The aim here is to find, among 12 crystals of space group I4/mmm, one with a volume per atom of 25.0 Å³ to within 1.0 Å³. Each candidate is calculated in turn using PBE in the unnamed plane-wave code. The candidates and their known mean atomic mass are as follows.

| candidate | mean atomic mass (u) |
|---|---|
| Ge2S | 59 |
| Sc | 45 |
| Na2H5 | 7 |
| Mg2Te3O | 75 |
| Zn2BeO3 | 31 |
| IrC3 | 57 |
| TiRu2 | 83 |
| Na2I | 58 |
| BeC2 | 11 |
| Hf4Si | 148 |
| AlSi2 | 28 |
| Si2Sn5 | 93 |

Earlier work on crystals of space group I4/mmm suggests a helpful rule for them: where the mean atomic mass is higher, the volume per atom is mostly larger as well. This guides the choice.

We begin with Na2H5, whose volume per atom comes out as 14.7 Å³. The last result is too low, which points to a crystal with a higher mean atomic mass. For Sc, with 45 u, we get 25.0 Å³. So this crystal is the one sought, found in two runs.